**Finding the strain along [111] under uniaxial stress that sets the mean nearest-neighbour distance of IrSb3 (Im-3)**

Which strain along [111] under uniaxial stress brings the mean nearest-neighbour distance of IrSb3 (Im-3) to 2.6206 Å within 0.0002 Å? Runs with PBEsol in VASP answer this. We can only run the calculations at -1.6, -0.8, 0, +0.8 and +1.6 %.

First run: 0 %, giving 2.6200 Å.
The current value is too low, and stretching a crystal usually moves its atoms apart. We therefore try +0.8 % and get 2.6206 Å.
This lies within the tolerance of the target. The search took two runs.